Using VASP 6.6.1 with r2SCAN, runs for ScAlInN3 (P3m1) at different values of strain along [0001] under uniaxial stress are made until the minimum direct gap comes within 0.006 eV of 1.394 eV. We can run at -2.4, -1.2, 0, +1.2 and +2.4 %, with nothing in between.

At 0 %, the first calculation returns 1.332 eV. Below target so far. To find out which way to go, the next run is at +2.4 % and gives 1.214 eV. A straight line through the last two runs reaches the target near -1.3 %. The nearest available setting is -1.2 %, which gives 1.374 eV. Not far enough yet. Continuing to -2.4 % yields 1.405 eV. Search ends without a match. The target of 1.394 eV lies between the results for -2.4 % and -1.2 %, which are neighbouring settings, but neither is within tolerance. Closest is -2.4 % at 1.405 eV. A straight line between the two results reaches the target at about -2.0 %.